One candidate at a time, r2SCAN calculations in VASP give the band gap of 10 crystals of space group Imma, with the aim of reaching 0.84 eV within 0.04 eV.

Earlier calculations provide the mean nearest-neighbour distance for every candidate, as listed in the table.

| candidate | mean nearest-neighbour distance (Å) |
|---|---|
| ZrNbW | 2.8768 |
| AlCuRu | 2.4813 |
| Mg3ZnTeSe3 | 2.7064 |
| ZrSnS4 | 2.5630 |
| TiSnO3 | 2.0677 |
| LaAlO3 | 2.0196 |
| HfSnS4 | 2.5490 |
| NbInTe4 | 2.8361 |
| TiSnS4 | 2.4725 |
| ZrFeCo | 2.5880 |

Since earlier results for crystals of space group Imma show that those with a larger mean nearest-neighbour distance mostly have a smaller band gap, the mean nearest-neighbour distance of each candidate offered a guide to where its band gap would lie.

Starting with ZrFeCo, the calculation gives 0.00 eV. The result is too low. Turning to a smaller mean nearest-neighbour distance, the next candidate is TiSnS4 (2.4725 Å), which gives 0.29 eV. The result lies below the target. The next candidate therefore has a smaller mean nearest-neighbour distance: TiSnO3, at 2.0677 Å, which gives 0.82 eV. The crystal therefore meets the condition, and no further candidates need to be checked.